### Which of the crystals of space group P3m1 has the wanted maximum zone-centre phonon frequency without LO shift?

Using PET-OMAD-S in UPET, we calculate the maximum zone-centre phonon frequency without LO shift of 11 crystals of space group P3m1 one at a time until one comes to 833.78 cm⁻¹, within 30.00 cm⁻¹. For each candidate, the mean nearest-neighbour distance is available from previous calculations and is listed below.

```
candidate  mean nearest-neighbour distance (Å)
GePb5C4                                   2.33
ZnCdSe2                                   2.49
CaSn2BiAs                                 2.95
CaGaSiH                                   2.07
TiCu                                      2.60
ZrSi3Ge4                                  2.43
MgPbAs2                                   2.63
InB3As2N2                                 1.78
NbSiGeC                                   2.09
InAlN2                                    1.98
YAl2Ga3N6                                 1.95
```

Earlier results for crystals of space group P3m1 show that those with a larger mean nearest-neighbour distance mostly have a lower maximum zone-centre phonon frequency without LO shift, and we use this to guide the choice.

Starting with CaSn2BiAs, we get 151.89 cm⁻¹. To bring the result up, we choose NbSiGeC, whose mean nearest-neighbour distance is smaller at 2.09 Å. The calculation gives 636.32 cm⁻¹. Too low, so we move to a smaller mean nearest-neighbour distance and try YAl2Ga3N6 (1.95 Å). Its result is 752.25 cm⁻¹. A linear estimate from the last two results places the target near a mean nearest-neighbour distance of 1.85 Å. The closest remaining candidate is InB3As2N2, at 1.78 Å, which gives 924.01 cm⁻¹. No untried candidate has a mean nearest-neighbour distance between 1.78 Å and 1.95 Å, which is where the results so far and the search rule place the wanted crystal. The search therefore closes here, after four runs, with YAl2Ga3N6's 752.25 cm⁻¹ as the closest result.